# A search of crystals of space group P3m1 for a prescribed elastic constant C13

Calculations with PET-OMAD-S in UPET are used to find, among 12 crystals of space group P3m1, one with an elastic constant C13 of 150 GPa within 5 GPa. Each calculation treats a single candidate.

Values of the mean nearest-neighbour distance are available for every candidate from prior calculations. They are given in the table.

```
candidate   mean nearest-neighbour distance (Å)
Cd4TeSe2S                                  2.62
AlGaIn4Sb6                                 2.75
TaNb2WC2                                   2.16
Ga4SbAs3                                   2.48
Li2Ga2InAs                                 2.70
ScCuS2                                     2.32
AlGa5In2P8                                 2.39
HfW5CN5                                    2.13
CuAuPdSn2                                  2.63
Al3In3PN5                                  2.01
ZnBeHgTe3                                  2.56
Bi8Se3S                                    2.99
```

Within crystals of space group P3m1, those with a larger mean nearest-neighbour distance have in earlier results mostly shown a lower elastic constant C13. The next candidate is chosen with this in mind.

Starting with Bi8Se3S, one obtains 38 GPa.

Too low a result calls for a smaller mean nearest-neighbour distance. The candidate AlGa5In2P8, at 2.39 Å, gives 37 GPa.

The result for AlGa5In2P8 moved away from the target, contrary to the rule of thumb, so the mean nearest-neighbour distance alone does not determine the outcome. The search continues. Being below the target, the result points to a crystal with a smaller mean nearest-neighbour distance. For HfW5CN5, with 2.13 Å, the calculation gives 190 GPa.

A linear estimate from the last two results puts the target near a mean nearest-neighbour distance of 2.20 Å. The closest remaining candidate is TaNb2WC2, with 2.16 Å, which yields 150 GPa.

With this result the search among the crystals is complete, after four runs.